Selection of a crystal by shortest interatomic distance from crystals of space group Pnma

The aim is to find, among 14 crystals of space group Pnma, one with a shortest interatomic distance of 2.31 Å, within 0.03 Å. Candidates are calculated one after the other with PBEsol in the unnamed plane-wave code. Candidates, with their mean atomic mass as already known:

```
candidate  mean atomic mass (u)
TiSi                       38.0
YCu                        76.2
NiSi                       43.4
NiBi3                     171.4
Rh2Ge                      92.8
MnNiGe                     62.1
MnB                        32.9
Cs2Se                     114.9
Co2Si                      48.7
Ca2Si                      36.1
MoRuP                      76.0
MnCoSi                     47.3
InPd2                     109.2
Co2P                       49.6
```

Among crystals of space group Pnma, a higher mean atomic mass has mostly gone with a larger shortest interatomic distance in earlier results. The search uses this as a guide.

The first candidate is NiSi. Its shortest interatomic distance comes out as 2.26 Å.

Below target, so the next candidate is Co2Si, with a higher mean atomic mass of 48.7 u. It gives 2.27 Å.

Too low. A crystal with a higher mean atomic mass is chosen, Co2P (49.6 u), and gives 2.12 Å.

Co2P moved the value away from the target. The mean atomic mass is therefore not the only factor, and the search continues. Since the value is below the target, the search moves to a higher mean atomic mass. MnNiGe, at 62.1 u, yields 2.29 Å.

This matches 2.31 Å within the tolerance. The search ends here.